The search covers 10 films that contain germanium. Target: a work function of 4.90 eV, within 0.02 eV. Each candidate is calculated in turn, with PBEsol in GPAW. Earlier calculations give the mean nearest-neighbour distance of each candidate:

\begin{tabular}{lrrr}
\hline
candidate & crystal structure & film & mean nearest-neighbour distance (Å) \\
\hline
PtGe2(001) & Pnnm & 7.3 Å & 2.454 \\
Si2GeSnC2(11-20) & P3m1 & 7.0 Å & 1.976 \\
NiGe(100) & Pnma & 7.9 Å & 2.349 \\
NbWSi3Ge(010) & Amm2 & 9.2 Å & 2.588 \\
GeBiTe2(11-20) & R-3m & 6.2 Å & 2.961 \\
Si6GeC(010) & Cm & 7.3 Å & 2.112 \\
PtGe(010) & Pnma & 7.4 Å & 2.462 \\
Ti2SiGe3(001) & P2/c & 8.7 Å & 2.561 \\
TaWSi3Ge(010) & Amm2 & 6.9 Å & 2.574 \\
AuGe2(311) & fluorite & 5.6 Å & 2.572 \\
\hline
\end{tabular}

Earlier results cover films that contain germanium. In these, the work function is mostly smaller where the mean nearest-neighbour distance is larger. The search uses this as a guide.

Candidate one is NiGe(100). Result: 4.70 eV.

That is too low. The next candidate has a smaller mean nearest-neighbour distance: Si6GeC(010), at 2.112 Å. It gives 4.91 eV.

This is the crystal that was looked for. The search took two runs.